Ga7InTe3Se5 (P3m1): the biaxial strain in the (0001) plane is sought at which the strain normal to the plane equals 1.351 % within 0.200 %. Runs use HSE06+D3 in VASP. Runs are available only at -3, -1.5, +1.5 and +3 %.

Starting at +1.5 %, the calculation gives −0.847 %. The result so far is too low, and a crystal that is stretched in a plane usually gets thinner across it. This points to −1.5 %, which gives 0.873 %. The last two runs, joined by a straight line, put the target near −2.3 %. The run at −3 %, the closest setting available, gives 1.439 %. This is within tolerance. The search ends.